### Reaching a target uniaxial stress in SrCaRu2O6 (I-42m) by varying the strain along [110] under uniaxial stress

The question addressed by these PBEsol calculations in the unnamed plane-wave code is at which strain along [110] under uniaxial stress the uniaxial stress of SrCaRu2O6 (I-42m) equals -3.59 GPa, within a tolerance of 0.60 GPa. Only the settings -3, -1.5, +1.5 and +3 % were available for the runs.

At +3 %, the first calculation gives a value of 2.82 GPa. At this point the result is too high. It is known that more stretching needs more tensile stress. This points the search toward +1.5 %, where the value is 0.28 GPa. From the last two runs, a linear estimate puts the target at about -0.8 %. The closest setting available is -1.5 %, and there the result is -3.99 GPa. The result lies within the tolerance, and the search is complete after three runs.